**A crystal with the wanted minimum direct gap among crystals that contain oxygen**

Which of these 9 crystals that contain oxygen has a minimum direct gap of 1.764 eV, within 0.100 eV? The minimum direct gap is calculated with PBE+D3 in Quantum ESPRESSO 7.5, one candidate at a time. Before these calculations, all structures had been relaxed with PBE+D3(BJ).

The mean atomic mass is already known for every candidate and is listed below.

\begin{tabular}{lrr}
\hline
candidate & structure & mean atomic mass (u) \\
\hline
Sb2CO5 & Imm2 & 41.9 \\
LiBiO2 & P4mm & 62.0 \\
LaIO & P4/nmm & 93.9 \\
SeO2 & Pmc2\_1 & 37.0 \\
ZnSiO3 & C2/m & 28.3 \\
BiIO & P4/nmm & 117.3 \\
Bi2TeSeO & R3m & 128.1 \\
SO2 & Pmc2\_1 & 21.4 \\
HgSiO3 & C2/m & 55.3 \\
\hline
\end{tabular}

Among crystals that contain oxygen, a higher mean atomic mass has mostly gone with a smaller minimum direct gap in earlier results, and the search uses that as a guide.

A first calculation for SeO2 gives a minimum direct gap of 3.709 eV. The result is above the target, so the next candidate should have a higher mean atomic mass. LaIO, with 93.9 u, comes out at 3.253 eV. Since that is too high, we pick Bi2TeSeO, whose mean atomic mass is higher at 128.1 u. Its result is 1.150 eV. Going by a linear estimate through the last two results, the target needs a mean atomic mass of about 118.1 u. Next is BiIO, closest at 117.3 u, which gives 1.860 eV. That matches the target of 1.764 eV, so the search ends here.